### Crystals of four elements screened for a target mean nearest-neighbour distance

This entry records the search for a crystal, among 11 crystals of four elements, with a mean nearest-neighbour distance of 1.8584 Å, within 0.0300 Å. The mean nearest-neighbour distance is calculated with RPBE in SIESTA, one candidate at a time.

Each candidate is listed below with its previously known mean atomic mass.

\begin{tabular}{lr}
\hline
candidate & mean atomic mass (u) \\
\hline
CsScMo2O8 (P-3m1) & 41.48 \\
Zr2HfTi2N5 (Immm) & 52.67 \\
NiPtRuSi6 (Imm2) & 58.15 \\
LaAl2BiO6 (R32) & 49.78 \\
Ga3SbAsP (P3m1) & 72.80 \\
Pd4PtRuSi3 (Pm) & 89.56 \\
Cu4SiCO6 (C2) & 32.52 \\
VAlCu4O8 (P2/m) & 32.86 \\
Mg3ZnCd2O6 (Cm) & 38.26 \\
Na2TaNbO6 (R3) & 41.58 \\
Rb4CuBiBr3 (P-6m2) & 94.90 \\
\hline
\end{tabular}

Previous results for crystals of four elements suggest that the mean nearest-neighbour distance is mostly larger when the mean atomic mass is higher, and the candidates are chosen accordingly.

The search begins with Pd4PtRuSi3, for which the calculated mean nearest-neighbour distance is 2.4531 Å.

That is too high, so the next candidate has a lower mean atomic mass: Zr2HfTi2N5, at 52.67 u. It gives 2.2227 Å.

Too high, so VAlCu4O8 is tried next, with a lower mean atomic mass of 32.86 u. Its result is 1.9338 Å.

With the value too high, Cu4SiCO6 is chosen next for its lower mean atomic mass of 32.52 u. The calculation returns 1.6256 Å.

The search ends here without a match. Judging by the results obtained so far and by the rule that guided the search, the crystal sought should have a mean atomic mass between 32.52 u and 32.86 u, yet none of the candidates not yet computed falls within that interval. The closest value found was that of VAlCu4O8, at 1.9338 Å.